We want to know at which biaxial strain in the (010) plane the band gap of Si3Ge2SnN8 (Pm) comes to 1.86 eV, allowing a deviation of 0.03 eV. Calculations with optB88-vdW in VASP give the answer. The structures used here come from an earlier relaxation with PBE, not with the method of the present calculations. Calculations are available at -2.4, -1.2, 0, +1.2 and +2.4 % and at no other settings.

The first run, at 0 %, gives 2.32 eV.
We are above the target, but one run cannot tell us the direction. A second run at −1.2 % gives 2.42 eV.
The last step went the wrong way. So the next run is on the other side, at +2.4 %, and gives 1.87 eV.
This is within the tolerance, so the search ends after three runs.

The runs discussed above are gathered in the following table, listed in the order they were carried out.

```
strain (%)  band gap (eV)
0                    2.32
−1.2                 2.42
2.4                  1.87
```